### Search over strain along [1-100] under uniaxial stress for a chosen transverse strain of NbFeS4 (P-6m2)

For NbFeS4 (P-6m2), the strain along [1-100] under uniaxial stress is sought at which the transverse strain comes to 0.4 % (within 0.1 %). Calculations with PBE+D3(BJ) in GPAW were used for this. It should be kept in mind that calculations are possible at -2, -1, +1 and +2 % and at no other settings.

The initial run was done at +1 % and yields −0.2 %. The value so far is too low. Since a crystal that is stretched in one direction usually shrinks across it, the next run uses −1 %, which gives 0.2 %. A linear estimate from the last two runs puts the target at about −2.0 %. The closest setting available, −2 %, was used and gives 0.5 %. This falls within the tolerance, so the search is complete after three runs.